### Biaxial strain in the (001) plane required for a target volume per atom of WMoO6 (Fm-3m)

At which biaxial strain in the (001) plane does the volume per atom of WMoO6 (Fm-3m) reach 13.14 Å³, within 0.06 Å³? Calculations with r2SCAN in VASP 6.6.1 answer this. Calculations are available only at -2.4, -1.2, 0, +1.2 and +2.4 %.

The first run, at 0 %, gives 13.72 Å³. With the value too high and given that stretching a crystal usually gives it more volume, the next run uses −1.2 %. It gives 13.44 Å³.

A straight line through the last two runs reaches the target at about −2.5 %. The nearest available setting, −2.4 %, gives 13.14 Å³. The result is within the tolerance, so the search stops here, after three runs.